Target: a transverse speed of sound of 1.65 km/s, within 0.02 km/s. Candidates: 9 crystals that contain mercury. Method: PET-OMAD-S in UPET 0.3.1, one candidate per run.

Candidates, with their mean atomic mass as already known:

```json
[
  {"candidate": "ZnHg3Se4 (P3m1)", "mean atomic mass (u)": 122.88},
  {"candidate": "CdHgS2 (R3m)", "mean atomic mass (u)": 94.28},
  {"candidate": "Mg2Cd2HgSe4S (Pm)", "mean atomic mass (u)": 82.20},
  {"candidate": "LiHg (CsCl type)", "mean atomic mass (u)": 103.77},
  {"candidate": "ZnHg7Te5Se3 (R3m)", "mean atomic mass (u)": 146.53},
  {"candidate": "Rb2HgO2 (I4/mmm)", "mean atomic mass (u)": 80.70},
  {"candidate": "HgS (wurtzite)", "mean atomic mass (u)": 116.33},
  {"candidate": "ZnCd2HgSe2S2 (P3m1)", "mean atomic mass (u)": 89.11},
  {"candidate": "ZnHgSeS (P3m1)", "mean atomic mass (u)": 94.25}
]
```

Previous results on crystals that contain mercury indicate that the transverse speed of sound is mostly lower when the mean atomic mass is higher. This trend directs the search.

1. First, ZnHg3Se4 is calculated. Result: 1.44 km/s.
2. Since the value is below the target, the search moves to a lower mean atomic mass. CdHgS2, at 94.28 u, yields 1.58 km/s.
3. Below target, so the next candidate is Mg2Cd2HgSe4S, with a lower mean atomic mass of 82.20 u. It gives 1.64 km/s.

With this result inside the tolerance, the crystal is identified and the search is complete after three runs.